Among 16 crystals that contain niobium, we seek one with a maximum zone-centre phonon frequency without LO shift of 810.2 cm⁻¹ to within 20.0 cm⁻¹, calculating the maximum zone-centre phonon frequency without LO shift with SevenNet-l3i5 in SevenNet for one candidate at a time.

For each candidate, the mean nearest-neighbour distance is already available from earlier calculations and is reported below.

| candidate | structure | mean nearest-neighbour distance (Å) |
|---|---|---|
| Sr3Nb2SnO9 | P-3m1 | 2.2067 |
| NbSF2 | P4/mmm | 2.1507 |
| NbRuPb2O6 | P4/mmm | 2.1572 |
| Li2TaNbO6 | P4/mmm | 2.1463 |
| Li2NbSbS6 | R-3 | 2.4791 |
| Ti3NbCN3 | P4mm | 2.1192 |
| Nb2Pb4O9 | P-3m1 | 2.1491 |
| Li2TaNbSe6 | R-3 | 2.6033 |
| ScNbSiGe | Pmc2_1 | 2.5773 |
| Nb3VO8 | Pmmm | 2.0184 |
| TaNb2P2C | Cm | 2.3500 |
| Nb8C5 | R-3m | 2.2047 |
| Nb2VCN2 | I4mm | 2.1095 |
| Hf2Ta2NbC5 | R-3m | 2.2635 |
| Ta3Nb3AlPt | R3 | 2.6686 |
| TaNb | CsCl type | 2.8764 |

Among crystals that contain niobium, previous calculations show that a larger mean nearest-neighbour distance generally accompanies a lower maximum zone-centre phonon frequency without LO shift. The selection is informed by this correlation.

The first candidate, Li2TaNbO6, gives a maximum zone-centre phonon frequency without LO shift of 889.0 cm⁻¹. Since the result lies above the target, the next candidate should have a larger mean nearest-neighbour distance. The choice is Hf2Ta2NbC5 (2.2635 Å), giving 668.1 cm⁻¹. A linear estimate based on the two latest results gives a mean nearest-neighbour distance of about 2.1881 Å. The closest remaining crystal, Nb8C5 (2.2047 Å), yields 601.9 cm⁻¹. Nb8C5 does not follow the expected trend, as its result lies further from the target. Evidently the mean nearest-neighbour distance is not decisive on its own, and further candidates are calculated. With the value too low, a smaller mean nearest-neighbour distance is sought, and Nb2Pb4O9 (2.1491 Å) is selected. It returns 799.6 cm⁻¹. The result agrees with 810.2 cm⁻¹ within the tolerance, so this crystal is the one sought.